Candidates for a given band gap among crystals that contain caesium

It is to be found which of 13 crystals that contain caesium reaches a band gap of 2.72 eV to within 0.20 eV. For this, PBE+D3 calculations in PySCF are run on one candidate at a time. Prior to these calculations, all structures were relaxed with PBEsol. The mean atomic mass of each candidate is already known and is listed below.

| candidate | structure | mean atomic mass (u) |
|---|---|---|
| CsBr | rock salt | 106.4 |
| CsPbBr3 | Pnma | 116.0 |
| CsKBr2 | P4/mmm | 83.0 |
| Cs3KBr4 | Pm-3m | 94.7 |
| CsPbBr3 | Amm2 | 116.0 |
| CsPbI3 | cubic perovskite | 144.2 |
| CsPbBr3 | cubic perovskite | 116.0 |
| CsK3Br4 | Pm-3m | 71.2 |
| CsPbBr3 | I4/mcm | 116.0 |
| CsPbF3 | cubic perovskite | 79.4 |
| CsPbCl3 | cubic perovskite | 89.3 |
| Cs2SnI6 | Fm-3m | 127.3 |
| CsSnI2Br | P4/mmm | 117.1 |

In choosing candidates, use is made of earlier results for crystals that contain caesium, in which a smaller band gap was mostly found where the mean atomic mass was higher.

A first calculation was made for Cs3KBr4, giving 4.39 eV. The last result lies above the target, which points to a crystal with a higher mean atomic mass. CsSnI2Br, at 117.1 u, produces 0.15 eV. The linear estimate based on the last two results is a mean atomic mass of about 103.5 u. Since CsBr, with 106.4 u, comes nearest among the remaining candidates, it was chosen, and 4.58 eV was found. Since the result was too high, CsPbBr3 (Pnma) was chosen next for its higher mean atomic mass of 116.0 u. A value of 2.91 eV was obtained. Since this crystal meets the target, it is taken as the result of the search, which required four runs.